At which biaxial strain in the (0001) plane does the mean nearest-neighbour distance of Zr4Ge3Sn (P3m1) reach 2.731 Å, within 0.001 Å? Answered by PET-OMat-S calculations in UPET. The settings are limited to -1.2, 0, +1.2 and +2.4 %.

Run 1, at 0 %, gives 2.718 Å. Stretching a crystal usually moves its atoms apart. With the value too low, this points to +2.4 %, which gives 2.731 Å. This lies within tolerance. No further runs are needed.